From 14 crystals of space group Cmmm, find one with a formation energy of -0.415 eV/atom, to within 0.100 eV/atom. Candidates are calculated singly with PBE in CP2K. For each candidate, earlier calculations provide the volume per atom:

| candidate | volume per atom (Å³) |
|---|---|
| ZrTa | 20.247 |
| TiGeO4 | 10.345 |
| TaAg | 17.817 |
| Ta2O5 | 13.831 |
| MoTe2Se9 | 39.239 |
| ZrGeO4 | 11.629 |
| Ba2SrTi3O9 | 12.899 |
| Si3GeO8 | 8.499 |
| TaWSi4 | 14.183 |
| NbWSe4 | 22.797 |
| Cr3Ge | 12.553 |
| BiSbN2Cl2 | 20.659 |
| V2Se5 | 26.263 |
| NbIr2RuO8 | 11.167 |

Since earlier results for crystals of space group Cmmm mostly pair a larger volume per atom with a higher formation energy, this trend directs the search.

First comes TaAg. Its formation energy is 0.367 eV/atom.

Above the target: a smaller volume per atom is needed, and Ba2SrTi3O9, at 12.899 Å³, gives -3.106 eV/atom.

The straight line through the last two points meets the target at a volume per atom near 16.710 Å³. The candidate closest to this is TaWSi4 (14.183 Å³): -0.335 eV/atom.

Here the crystal meets the target of -0.415 eV/atom, and no further candidates need checking.